Calculations with PBEsol in Quantum ESPRESSO are used to find the pressure at which NbVS4 (Cmmm) has a volume per atom of 17.9 Å³, within 0.1 Å³. The workflow accepts 0, 2, 4 and 8 GPa as settings and no others.

A first calculation at 0 GPa gives 18.2 Å³.

The current value is too high. Since pressure lowers the volume per atom, the next run uses 4 GPa, which gives 17.6 Å³.

Drawing a straight line through the last two results puts the target near 2.0 GPa. The next run uses 2 GPa and gives 17.9 Å³.

The target of 17.9 Å³ is met within the tolerance after three runs.